### Memo: bulk modulus requirement and candidate selection among crystals of space group P-4m2

To find which of 9 crystals of space group P-4m2 reaches a bulk modulus of 133.8 GPa (within 4.0 GPa), candidates were run one by one with PBE in VASP 6.6.1. Below are the candidates with their mean nearest-neighbour distance, obtained in earlier calculations.

```
candidate	mean nearest-neighbour distance (Å)
CdZnS2	2.422
In4BiSb3	2.891
AlBAs2	2.237
Mg4Te3S	2.698
InAlN2	1.991
AlBSb2	2.443
AlBP2	2.126
Hg4Te3S	2.791
ZnSnN2	2.076
```

Guided by earlier results for crystals of space group P-4m2, where a larger mean nearest-neighbour distance mostly came with a lower bulk modulus, the search picks candidates accordingly.

The first candidate is AlBP2, and its bulk modulus comes out as 109.9 GPa. With the result too low, the search moves to InAlN2, whose mean nearest-neighbour distance is 1.991 Å, a smaller value. It yields 155.2 GPa. Linear estimate from the last two results: a mean nearest-neighbour distance of about 2.055 Å. The closest candidate left is ZnSnN2, at 2.076 Å, which yields 134.2 GPa. Target of 133.8 GPa met. This crystal is the one the search was after.